Of 12 crystals that contain sulfur, one is sought whose Debye temperature is 301.6 K, within 9.0 K. Runs use PBEsol in the unnamed plane-wave code, one candidate after another. The candidates, with their known mean atomic mass:

```
candidate    structure  mean atomic mass (u)
Bi2SeS2           Pnma                112.21
ZnCd5SeS5         P31m                 72.23
Cd6Te3Se2S        P31m                103.94
Hf2Ni3S2          R-3m                 85.31
Al2CuAsS2        I-4m2                 42.76
HfSF2           P4/mmm                 62.14
CdCu2SnSeS3         Cm                 66.67
PdSnS           Pca2_1                 85.73
Ca5SeS4           C2/m                 40.76
In2NiS4         spinel                 59.51
In2S3             R-3c                 65.16
NaGaS2           I-42d                 39.21
```

Earlier results for crystals that contain sulfur show that those with a higher mean atomic mass mostly have a lower Debye temperature. This guides the choice here, though the rule is drawn from crystals that contain sulfur only.

1. First candidate: Al2CuAsS2. It gives 388.9 K.
2. Above the target, so the search moves to a higher mean atomic mass. CdCu2SnSeS3, with 66.67 u, gives 261.5 K.
3. A straight line through the last two results puts the target at a mean atomic mass of about 59.14 u. Of those left, In2NiS4 comes nearest (59.51 u) and gives 282.2 K.

The search ended without a match. The results so far and the rule guiding the search put the mean atomic mass of the wanted crystal between 42.76 u and 59.51 u. No untried candidate falls in that range. The closest result was that of In2NiS4, at 282.2 K.